To find the biaxial strain in the (0001) plane giving Ge7C (P3m1) a strain normal to the plane of −0.36 % (tolerance 0.05 %), a series of PBEsol calculations was run in GPAW. Only the settings -1.6, -0.8, +0.8 and +1.6 % can be run.

At +1.6 %, the calculated value is −0.50 %. Given that the present value is too low and that a crystal that is stretched in a plane usually gets thinner across it, the appropriate next setting is +0.8 %. It gives −0.26 %. Settings +0.8 % and +1.6 % are adjacent among those available, and the target of −0.36 % lies between their results. Neither result is within the tolerance. The closest is that of +0.8 %, at −0.26 %. Linear interpolation between the two results reaches −0.36 % at about +1.13 %.